## Finding a crystal with a wanted refractive index among crystals of four elements

We search 9 crystals of four elements for a refractive index of 2.146, within 0.030. Candidates are calculated one by one with PBE in VASP 6.6.1. Each candidate's minimum direct gap, taken from earlier calculations:

```
candidate,structure,minimum direct gap (eV)
Sr2HfSnO6,P4/m,3.70
LaNbSi2O8,I-4m2,2.35
RbNaHI,P4mm,3.61
Sr2P2CCl2,C2/m,1.72
ZnCdC2O6,R-3,3.93
MgTi2GeO6,R3,2.06
Li2NbAsO6,R3,2.87
TaCu3Se2S2,Cmm2,2.15
BaMgTi2O6,Pmm2,3.02
```

Earlier results for crystals of four elements link the two properties: a larger minimum direct gap usually means a lower refractive index. We use this to choose.

First comes ZnCdC2O6, with a result of 1.838. Since the value is too low, the next candidate has a smaller minimum direct gap. That is BaMgTi2O6, with 3.02 eV. Its result is 2.071. A straight line through the last two results puts the target at a minimum direct gap of about 2.73 eV. The closest remaining candidate is Li2NbAsO6, at 2.87 eV. It gives 2.089. The last two results, joined by a straight line, point to a minimum direct gap of about 2.39 eV. Nearest among the remaining crystals is LaNbSi2O8, with 2.35 eV. Its result is 2.151. That matches the target of 2.146. The search ends here.